The goal is a mean nearest-neighbour distance of 2.1730 Å for Ta2Nb3WC3N3 (P31m), give or take 0.0004 Å. The question is what share of Nb replaced by Mo gets there. We use PET-OMat-S calculations in UPET 0.3.1 to find out. Runs were possible at a fixed set of settings only. These were 0, 33.3, 66.7 and 100 %.

The first run is at 0 %. It gives 2.1963 Å. With 66.7 %, the value is 2.1742 Å. This setting comes next because the first run, at one end of the range, gave a value that was too high. Only one side was left to try.

The change helped but fell short. A run further along, at 100 %, gives 2.1732 Å. The target is reached, and the search ends after three runs.